The minimum optical phonon frequency of crystals that contain silicon: picking a crystal that meets a target

The task: among 11 crystals that contain silicon, find one with a minimum optical phonon frequency of 193 cm⁻¹, give or take 5 cm⁻¹. Each candidate is calculated separately with PBE+D3(BJ), using the unnamed code.

We start from the bulk modulus of the candidates, which earlier calculations provide:

```json
[
  {"candidate": "SiSeS", "structure": "P3m1", "bulk modulus (GPa)": 44.37},
  {"candidate": "ScInSiS", "structure": "P3m1", "bulk modulus (GPa)": 53.71},
  {"candidate": "SiGe5AsP5", "structure": "Cm", "bulk modulus (GPa)": 42.68},
  {"candidate": "Mg2SiSnO6", "structure": "R3", "bulk modulus (GPa)": 164.66},
  {"candidate": "SiPbO3", "structure": "Cmcm", "bulk modulus (GPa)": 129.88},
  {"candidate": "ZnSiCS", "structure": "R3m", "bulk modulus (GPa)": 69.07},
  {"candidate": "SiSnS4", "structure": "P-4m2", "bulk modulus (GPa)": 30.46},
  {"candidate": "SiGeP2", "structure": "Cm", "bulk modulus (GPa)": 39.52},
  {"candidate": "SiGeS4", "structure": "P-4m2", "bulk modulus (GPa)": 33.32},
  {"candidate": "SiPbS4", "structure": "P-4m2", "bulk modulus (GPa)": 30.37},
  {"candidate": "TiSiS4", "structure": "P-4m2", "bulk modulus (GPa)": 30.08}
]
```

To choose the next candidate, we use a trend from earlier results for crystals that contain silicon: where the bulk modulus is higher, the minimum optical phonon frequency is mostly higher too.

We start with SiPbS4, which gives 30 cm⁻¹. Since the result is too low, Mg2SiSnO6 comes next. Its bulk modulus of 164.66 GPa is higher. The calculation gives 194 cm⁻¹. That matches the target of 193 cm⁻¹, so the search ends with this crystal.